Search over pressure for the change in volume per atom of Ni3Pd3Si2Ge (P-6)

For Ni3Pd3Si2Ge (P-6), the pressure giving a change in volume per atom of -6.4 %, within 0.3 %, was sought. The runs used SevenNet-l3i5 in SevenNet. Runs were available for 4, 8, 12 and 16 GPa, and only for these.

A first run was made at 4 GPa. It gave -2.1 %.
With the first run at the end of the range and its value too high, only one direction was left to search. The run at 8 GPa followed and returned -3.9 %.
A linear estimate from the last two runs put the target at about 13.6 GPa. The run was made at 12 GPa, the closest setting available, and gave -5.6 %.
Since the last step had not gone far enough, the search continued to 16 GPa. The result was -7.1 %.
No setting met the tolerance. The target of -6.4 % lay between the results for the neighbouring settings 12 GPa and 16 GPa, but neither was close enough. The closest was 16 GPa, with -7.1 %, and a straight line between the two results reached the target at about 14.1 GPa.